The aim is to find the strain along [100] under uniaxial stress at which Na2BiSbO4 (C2) has a volume per atom of 15.697 Å³, to within 0.004 Å³. Calculations were performed with HISS+SOC using the unnamed code. The search is restricted to the computed settings, namely 0, +0.75, +1.5 and +2.25 %.

At +0.75 %, the initial calculation yields 15.667 Å³.

As stretching a crystal usually gives it more volume, and the value obtained so far was too low, the search continued with +2.25 %. The result was 15.729 Å³.

A straight line through the last two runs reaches the target at about +1.48 %. The nearest available setting is +1.5 %, which gives 15.695 Å³.

This value lies within the tolerance of the target, and the search stops after three runs.